Adjusting pressure to reach a given density in CdCl2 (R-3m)

Task: find the pressure at which the density of CdCl2 (R-3m) reaches 4.439 g/cm³, within 0.030 g/cm³. Calculations with PBE+D3(BJ) in CP2K answer this. Only the following settings are available for runs: 0, 1.5, 3 and 6 GPa.

A first calculation at 0 GPa yields 4.015 g/cm³.

Pressure raises the density. As the value is too low, 3 GPa is the next setting to try. It gives 4.427 g/cm³.

With this result inside the tolerance, the search ends. It took two runs.